### Search over pressure for a set lattice parameter c of Al3GaS4 (I-42m)

Aim: find the pressure at which Al3GaS4 (I-42m) has a lattice parameter c of 5.75 Å (tolerance 0.01 Å). Method: PBEsol, run in the unnamed plane-wave code. Only 0, 2.5, 5 and 7.5 GPa can be run, and nothing else is available.

At 0 GPa the result is 5.80 Å.
As the value is too high and pressure usually shortens the lattice parameters, the search moves to 2.5 GPa. This gives 5.75 Å.
That meets the target of 5.75 Å within tolerance. No further runs needed.